**Finding the pressure at which LiCuS (half-Heusler) reaches the wanted lattice parameter a**

Goal: the pressure at which the lattice parameter a of LiCuS (half-Heusler) reaches 5.3890 Å, within 0.0100 Å. Calculations with PBEsol in the unnamed plane-wave code answer this. Calculations can be run at 0, 4, 8 and 12 GPa and at no other settings.

Starting at 0 GPa gives 5.4777 Å. The value so far is too high. Since pressure usually shortens the lattice parameters, the next run used 8 GPa, which gave 5.3240 Å. The last two runs, joined by a straight line, point to about 4.6 GPa. The nearest setting available is 4 GPa, which gives 5.3932 Å. This is within tolerance of the target, so the search ends.